## Which share of In replaced by Ga puts the band gap of In2O3 (Pbcn) where we want it

At what share of In replaced by Ga does In2O3 (Pbcn) reach a band gap of 2.6 eV, to within 0.1 eV? Calculations with mBJ in VASP can settle this. The crystal structures were relaxed beforehand with PBE, not with the method used for these values. The settings available are 0, 37.5, 50, 75 and 100 %. No other values can be run.

The run at 100 % is the starting point, and it yields 4.1 eV.

Too high on the first try, and that try was already at one end of the range. So the remaining candidates all lie on one side, and the next run uses 75 %, giving 3.6 eV.

A linear estimate from the last two runs says about 25 %. So the next run is at 37.5 %, the nearest available, giving 3.0 eV.

From the last two results, a straight line hits the target at roughly 13 %. The nearest setting, 0 %, gives 2.6 eV.

That meets the target within the tolerance, and the search ends here.